Picking a crystal by its Debye temperature from crystals of space group I-42d that contain arsenic

One of 8 crystals of space group I-42d that contain arsenic is wanted whose Debye temperature is 230.40 K within 5.00 K. The Debye temperature comes from r2SCAN runs in the unnamed plane-wave code, one crystal per run. The candidates and their mean nearest-neighbour distances, as obtained in earlier calculations:

```
candidate,mean nearest-neighbour distance (Å)
ZnSiAs2,2.388
ZnGeAs2,2.445
CdPbAs2,2.675
CdGeAs2,2.496
AlInAs2,2.506
CdSiAs2,2.436
MgSiAs2,2.424
CdSnAs2,2.634
```

Earlier results for crystals of space group I-42d that contain arsenic show that those with a larger mean nearest-neighbour distance mostly have a lower Debye temperature. This guides the choice of candidates. The first candidate is CdGeAs2, with a Debye temperature of 268.54 K. The value exceeds the target, so the next candidate has a larger mean nearest-neighbour distance. AlInAs2, at 2.506 Å, gives 311.56 K. AlInAs2 gives a result further from the target than its mean nearest-neighbour distance would suggest. The mean nearest-neighbour distance is not all that counts, and the search goes on. Since that is too high, CdSnAs2, with a larger mean nearest-neighbour distance of 2.634 Å, is next. Result: 233.54 K. This crystal is the one sought, and the search ends here.